Finding the share of Ti replaced by Ta at which Ti2ZnSi (Pmmm) reaches a target mean nearest-neighbour distance

The task is to find the share of Ti replaced by Ta at which Ti2ZnSi (Pmmm) has a mean nearest-neighbour distance of 2.706 Å, to within 0.003 Å. Calculations with PBEsol, performed in GPAW, provide the answer. Each run must use one of the following settings: 0, 25, 50, 75 and 100 %.

A first calculation is made at 50 %. The result is 2.736 Å. The value is above the target, and one run alone does not indicate the direction of change. A second run at 25 % gives 2.717 Å. A straight line through the last two runs reaches the target at about 11 %. The nearest available setting is 0 %, which gives 2.707 Å. Since this is within the tolerance, the search is complete.